# A screen of crystals that contain aluminium for a chosen Young's modulus

The question was which of 10 crystals that contain aluminium had a Young's modulus of 222.0 GPa, within 6.0 GPa. We calculated the Young's modulus one candidate at a time, with SevenNet-0 in SevenNet. Each candidate had a formation energy from previous calculations. These values are listed below.

```
candidate           formation energy (eV/atom)
LaAlO3 (R-3c)                            -3.34
BaAlGaH2O3 (P-62c)                       -1.70
AlInO3 (Cc)                              -2.23
AlAu2PbO4 (P-3m1)                        -1.11
AlRhMo (Pmmm)                             0.03
Al4GeO8 (C2/m)                           -2.74
MgZnAl4O8 (F-43m)                        -2.84
Al2FeRu (P4/mmm)                         -0.54
Al4SiO8 (C2/m)                           -2.95
Al3AsP2 (P3m1)                           -0.59
```

We relied on a trend seen in crystals that contain aluminium. Where the formation energy was higher, the Young's modulus was mostly lower. The next candidate was picked on that basis.

AlRhMo was calculated first. The Young's modulus was 76.0 GPa. Below the target. A crystal with a lower formation energy was needed. We took AlInO3 (-2.23 eV/atom), which gave 98.4 GPa. This was too low. We picked Al4SiO8, with a lower formation energy of -2.95 eV/atom. The result was 247.7 GPa. Fitting a straight line to the last two results gave a formation energy of about -2.83 eV/atom. The next run was on MgZnAl4O8, with -2.84 eV/atom. The value was 229.0 GPa. Above the target. A crystal with a higher formation energy was needed. We took Al4GeO8 (-2.74 eV/atom), which gave 224.5 GPa. This crystal met the target of 222.0 GPa. The search ended.